For SiO2 (rutile), we search for the strain along [110] under uniaxial stress that brings the uniaxial stress to -5.320 GPa, accepting any result within 1.000 GPa. All runs use PBE in CP2K. Runs are available at -2, -1, +1 and +2 % and at no other settings.

The first run, at +2 %, gives 9.213 GPa. The value obtained so far is too high. Since more stretching needs more tensile stress, the next run uses +1 %, which gives 4.866 GPa.

Drawing a straight line through the last two points puts the target near -1.3 %. We run the closest available setting, -1 %, and obtain -5.423 GPa. The result is close enough to the target of -5.320 GPa, and no further runs are needed.